## Looking among crystals that contain vanadium for one with a given shear modulus

Among 11 crystals that contain vanadium, I looked for one with a shear modulus of 175 GPa (within 6 GPa), calculating the candidates one after another with PET-OMat-S in UPET.

From earlier calculations, the formation energy of each candidate is already known:

```
candidate        formation energy (eV/atom)
TaVRh2 (P4/mmm)                      -0.413
VW3N4 (P3m1)                         -0.339
NbVTe5 (Amm2)                        -0.055
Hf2TiVN4 (Cmmm)                      -1.577
V4WCN4 (P3m1)                        -0.888
Ti4VC5 (R-3m)                        -0.799
V3Al3P8 (R3)                         -0.130
TaVC2 (Imm2)                         -0.212
ZrTi4V2N7 (R3m)                      -1.541
V3Al3Bi2Sb (C2)                       0.162
VMnZn (Ama2)                          0.094
```

Among crystals that contain vanadium, earlier results indicate that a higher formation energy usually goes with a lower shear modulus. That trend is used to guide the search.

1. V3Al3Bi2Sb was calculated first and gives a shear modulus of 64 GPa.
2. That is too low, so the next candidate should have a formation energy that is lower: Ti4VC5, with -0.799 eV/atom. It gives 171 GPa.

This is the one we were after, which ends the search after two runs.